# Crystals that contain nickel: screening for a given mean nearest-neighbour distance

I looked for a crystal among 9 crystals that contain nickel with a mean nearest-neighbour distance of 2.533 Å, give or take 0.010 Å. Each candidate was calculated in turn with PET-OMat-S in UPET 0.3.1.

This table gives the mean atomic mass of each candidate, known before the search.

```
candidate       structure  mean atomic mass (u)
NiCu11              P-6m2                    63
Ni3Pd3Sn2              Pm                    92
Ni2NCl               P3m1                    42
TiCoNi2Si4             Pm                    42
ErNiSb       half-Heusler                   116
Ni3Sn2Sb2              Cm                    94
Mn2Fe2Ni3Pt          Amm2                    74
FeNi                 P4mm                    57
Ni3Cu3Sn2            R-3m                    76
```

Earlier results for crystals that contain nickel show that those with a higher mean atomic mass mostly have a larger mean nearest-neighbour distance. I used this to guide the choice.

For Ni3Cu3Sn2, the first one I calculated, the mean nearest-neighbour distance is 2.582 Å.

To bring the value down I chose Mn2Fe2Ni3Pt, with a lower mean atomic mass (74 u). It gives 2.532 Å.

That matches the target of 2.533 Å within the tolerance, so this crystal is the one, found after two runs.